The aim is to find the thickness of a hydrogen-capped film with (001) faces at which Ge (diamond) has an ionisation energy of 4.946 eV to within 0.030 eV. Each run is an r2SCAN calculation in GPAW. Calculations are available only at 4.3, 5.7, 7.1 and 8.5 Å.

Starting from 4.3 Å gives 5.620 eV. Since the first run, at the extreme setting, came out too high, the search can only move in one direction. 5.7 Å comes next and gives 5.282 eV. The last step went the right way but not far enough. Going further, to 7.1 Å, gives 5.126 eV. The last step did not go far enough. Continuing in the same direction to 8.5 Å yields 4.958 eV. With the result this close to 4.946 eV, within the tolerance, no further runs are needed. The search took four runs.